**Finding the biaxial strain in the (0001) plane that gives WMo3Se5S3 (P3m1) the wanted effective electron mass**

At which biaxial strain in the (0001) plane does the effective electron mass of WMo3Se5S3 (P3m1) reach 0.43 mₑ, within 0.01 mₑ? To answer this I ran calculations with PBE+D3(BJ) in VASP. As it stands, we can compute results at -3, -1.5, 0 and +3 % and at no other settings.

The starting point was 0 %, where the result was 0.53 mₑ. The result is too high, but a single run cannot indicate the direction. A second run at -3 % gave 0.43 mₑ. As this is within the tolerance, no further runs were needed. The search took two runs in total.